This search varies the biaxial strain in the (0001) plane for BiSe (P-3m1) until its strain normal to the plane comes within 0.2 % of 1.3 %. Each run uses PET-MAD-S 1.6+D3(BJ) in UPET 0.3.1. Runs are possible only at -1.6, -0.8, +0.8 and +1.6 %.

At +1.6 %, the first result is −2.4 %.

With the value too low, the search turns to +0.8 %, because a crystal that is stretched in a plane usually gets thinner across it. The run gives −1.2 %.

A straight line through the last two results puts the target at roughly −0.87 %. At −0.8 %, the nearest setting available, the value is 1.2 %.

This meets the target of 1.3 % within the tolerance, and the search stops.